Using VASP 6.6.1 with PBE, we calculate the effective hole mass of 12 crystals that contain selenium one at a time, until one reaches 1.268 mₑ within 0.040 mₑ. From earlier calculations, the minimum direct gap of every candidate is already known:

\begin{tabular}{lr}
\hline
candidate & minimum direct gap (eV) \\
\hline
PtSnSe4 (Imma) & 0.41 \\
BeCdTeSe (Pmm2) & 0.95 \\
Zn5CdSe3S3 (P3m1) & 1.13 \\
NaLiTaNbSe6 (R3) & 0.70 \\
Zn2CdSeS2 (P3m1) & 0.54 \\
Zn2CdSe3 (P3m1) & 0.68 \\
MgBeSe4 (P2\_1/c) & 1.34 \\
Zn5Cd3Se3S5 (Cm) & 1.09 \\
BiSbTe2Se (Cm) & 0.37 \\
ZnPbSe2 (P3m1) & 1.34 \\
NaBiP2Se6 (P2\_1) & 1.83 \\
Ba4Se3O (Pm-3m) & 1.39 \\
\hline
\end{tabular}

Among crystals that contain selenium, a larger minimum direct gap has mostly gone with a larger effective hole mass in earlier results, and the search uses this as a guide.

1. We start with NaLiTaNbSe6, which gives 0.626 mₑ.
2. Since the result falls short, the next pick has a larger minimum direct gap: MgBeSe4 at 1.34 eV, yielding 0.373 mₑ.
3. The result of MgBeSe4 moved away from the target, against the rule of thumb, so minimum direct gap is not all that counts. The search continues. Since the result falls short, the next pick has a larger minimum direct gap: NaBiP2Se6 at 1.83 eV, yielding 1.286 mₑ.

Here the search ends, since this is the crystal that was looked for.